At which biaxial strain in the (110) plane does the mean nearest-neighbour distance of Ba2ZrHfO6 (P4/mmm) reach 2.2348 Å, within 0.0020 Å? Calculations with PBEsol in CP2K 2026.2 answer this. Only a discrete set of settings can be examined here, namely -2.4, -1.6, -0.8 and 0 %.

Starting at 0 %, we find 2.2556 Å.

The value so far is too high. Since stretching a crystal usually moves its atoms apart, the next setting lies on the side that corrects this, and it is −0.8 %. It gives 2.2462 Å.

The last two runs, joined by a straight line, point to roughly −1.77 %. At −1.6 %, the nearest available setting, the result is 2.2348 Å.

With 2.2348 Å at −1.6 % the target is met, and the search ends after three runs.

The table below lists every run described above, in the order in which it was made.

\begin{tabular}{lr}
\hline
strain (\%) & mean nearest-neighbour distance (Å) \\
\hline
0 & 2.2556 \\
-0.8 & 2.2462 \\
-1.6 & 2.2348 \\
\hline
\end{tabular}